This search looked for the biaxial strain in the (0001) plane that brought the minimum direct gap of InSe (P6_3/mmc) to 1.471 eV, with a tolerance of 0.040 eV, using PBEsol0 in PySCF. Structural relaxation had been done earlier with r2SCAN+D3(BJ), and those structures were used as input. Only the settings -2, -1, 0, +1 and +2 % were available for the runs.

At 0 %, the first run gave 1.659 eV. Being too high, the first result alone did not indicate which way to move. A second run at -2 % gave 2.081 eV. A straight line through the last two runs reached the target at about +0.9 %. The nearest setting available was +1 %, which gave 1.450 eV. With the result within the tolerance around the target of 1.471 eV, the search was complete after three runs.

The table below lists every run described above, in the order in which it was carried out.

```
strain (%),minimum direct gap (eV)
0,1.659
-2,2.081
1,1.450
```